**Matching a desired minimum direct gap among films with (110) faces that contain arsenic**

Among 10 films with (110) faces that contain arsenic, the search looks for one whose minimum direct gap comes to 1.31 eV, give or take 0.03 eV, calculating candidates one by one with PBE in VASP. What earlier calculations tell us about the mean nearest-neighbour distance of the candidates is summarised in this table.

| candidate | crystal structure | film | mean nearest-neighbour distance (Å) |
|---|---|---|---|
| NaAlAsI(110) | Fmmm | 14.7 Å | 2.6874 |
| AlAs(110) | – | 10 Å, As at the surface | 2.4634 |
| Ga5Sb3As2(110) | – | 11 Å, As at the surface | 2.5906 |
| AlBAs2(110) | C2/m | 3.5 Å | 2.0152 |
| Ga2AsP(110) | Pmc2_1 | 3.4 Å | 2.3520 |
| Ga5Sb2As3(110) | – | 10 Å, Sb at the surface | 2.4959 |
| LiCdAs(110) | half-Heusler | 11.2 Å | 2.7050 |
| CdSiAs2(110) | I-42d | 6.3 Å | 2.4238 |
| GaAs(110) | zinc blende | 6.1 Å | 2.4785 |
| Al5Sb2As3(110) | – | 10 Å, Sb at the surface | 2.4889 |

Past results for films with (110) faces that contain arsenic suggest that a larger mean nearest-neighbour distance mostly comes with a smaller minimum direct gap. The search leans on that tendency when picking candidates.

The first candidate is Ga5Sb3As2(110), and its minimum direct gap comes out at 0.44 eV.

Since the value is below the target, the search moves to a crystal with a smaller mean nearest-neighbour distance, namely Ga2AsP(110) (2.3520 Å), which gives 2.11 eV.

Drawing a straight line through the two latest results suggests a mean nearest-neighbour distance of roughly 2.4663 Å. The nearest remaining candidate is AlAs(110), at 2.4634 Å, which yields 1.31 eV.

That falls inside the tolerance, so this is the crystal the search set out to find.